We look for the pressure that gives FeF2 (rutile) a density of 4.39 g/cm³, within 0.03 g/cm³. Each run is a MACE-MPA-0 calculation in MACE 0.3.16. Runs were possible at a fixed set of settings only. These were 0, 5, 10 and 15 GPa.

A first calculation at 0 GPa gives 4.01 g/cm³. The current value is too low. Here the physics helps, since pressure raises the density. The next setting is therefore 5 GPa. It gives 4.20 g/cm³. A linear estimate from the last two results points to about 10.0 GPa. We run the closest setting, 10 GPa, and get 4.40 g/cm³. The target is reached at 10 GPa, where the result is 4.40 g/cm³.